Question: at which biaxial strain in the (0001) plane does the volume per atom of K5CuSb2 (R-3m) reach 36.4 Å³, within 0.2 Å³? Calculations with PBEsol in the unnamed code answer it. Runs are available only at -2.4, -1.2, 0, +1.2 and +2.4 %.

First run: 0 %, giving 34.9 Å³. Current value: too low. It is known that stretching a crystal usually gives it more volume. That points to +1.2 %, which gives 35.6 Å³. A straight line through the last two runs reaches the target at about +2.6 %. The nearest setting available is +2.4 %. It gives 36.4 Å³. This is within the tolerance. The search ends.